At which biaxial strain in the (0001) plane does Ga2In2Se3S (R3m) have a mean nearest-neighbour distance of 2.535 Å, within 0.001 Å? To be answered by PBE+D3(BJ) calculations in VASP. Runs are available only at -1.6, -0.8, 0, +0.8 and +1.6 %.

The first calculation, at +0.8 %, gives 2.550 Å.
The result is too high, and stretching a crystal usually moves its atoms apart. That points to -0.8 %, which was run next and gives 2.535 Å.
This is within the tolerance around the target of 2.535 Å, so the search ends here after two runs.